### Finding the pressure that gives Sn9Pb (C2) a set lattice parameter a

At which pressure does the lattice parameter a of Sn9Pb (C2) reach 10.3597 Å, within 0.0100 Å? PET-OMat-S calculations in UPET answer this. Calculations are limited to the settings 0, 1, 2 and 4 GPa.

A first calculation at 1 GPa yields 10.5611 Å. The current result is too high. Because pressure usually shortens the lattice parameters, the step goes to 4 GPa. It gives 10.3615 Å. The result is close enough to 10.3597 Å, and the search ends here.